Which thickness of a film with (10-10) faces gives Pd2Si (P-62m) a mean nearest-neighbour distance of 2.4366 Å, within 0.0020 Å, is determined here by calculations with PET-OMAD-S in UPET. Runs could be performed at 5.6, 11.1, 16.7 and 22.2 Å and at no other settings.

The search begins at 5.6 Å, which gives 2.3963 Å. With the first run placed at the extreme end of the range and its result too low, the search could only move in one direction. 11.1 Å was therefore tried next, giving 2.4201 Å.

The direction was right, the distance not. At 22.2 Å, further along, the value is 2.4365 Å. Since this is within the tolerance of the target value, the search was complete after three runs.